**A target volume per atom and where to find it among crystals of space group Fm-3m**

Among 12 crystals of space group Fm-3m, one is sought whose volume per atom is 26.935 Å³ within 0.500 Å³. Calculations with SevenNet-l3i5+D3(BJ) in SevenNet 0.13.0 are run on one candidate after another.

For guidance, here is the known mean atomic mass of each candidate.

```
candidate   mean atomic mass (u)
Ba2TaGaO6                     62
Li3Sb                         36
K2TaNbO6                      45
Na6AgAuO2                     47
Rb2NaAlF6                     33
Ba2HfTiSe6                    97
Ba2LaSbO6                     63
Rb2NaScF6                     35
Cs2NaLaCl6                    64
Ba2TiPbO6                     63
Cs3CeF6                       65
Ba2ZrTiO6                     51
```

Among crystals of space group Fm-3m, a higher mean atomic mass has mostly gone with a larger volume per atom in earlier results. That guides the choice here.

Candidate one is Ba2ZrTiO6, which gives 13.944 Å³. Since the result is too low, we turn to Ba2HfTiSe6, which has a higher mean atomic mass (97 u). It gives 26.710 Å³. This is the one. No further candidates are needed.